Among 12 crystals that contain tellurium, the search is for a crystal with a density of 7.97 g/cm³, within 0.10 g/cm³, and the candidates are taken one by one and calculated with r2SCAN using the unnamed plane-wave code. The mean atomic mass of each candidate is already known and is listed in the table below.

```
candidate,mean atomic mass (u)
ZnTe (zinc blende),96.5
GeSb2Te4 (I-4m2),118.1
ZnBeTeSe (Pmm2),70.2
Pb2TeSe (C2/m),155.2
KGdTe2 (R-3m),112.9
Sc2GeTe4 (I-4m2),96.1
Pb4TeSO10 (Cm),71.8
Hg6Te3SeS2 (Pmmm),144.1
KLuTe2 (R-3m),117.3
Cd3HgTe4 (P-43m),131.0
ZnBe3Te4 (P-43m),75.4
Sn3PbTe4 (Pm-3m),134.2
```

The choice of candidates is guided by earlier results for crystals that contain tellurium, in which the density is mostly higher where the mean atomic mass is higher.

1. The first crystal calculated is ZnBeTeSe, which gives 5.15 g/cm³.
2. Because the value is below the target, Cd3HgTe4 is tried next, since its mean atomic mass of 131.0 u is higher. It returns 6.16 g/cm³.
3. The result lies below the target, so the next candidate should have a higher mean atomic mass. This is Pb2TeSe, whose mean atomic mass is 155.2 u, and it yields 8.02 g/cm³.

This crystal is therefore the one that was sought, and the search ends here.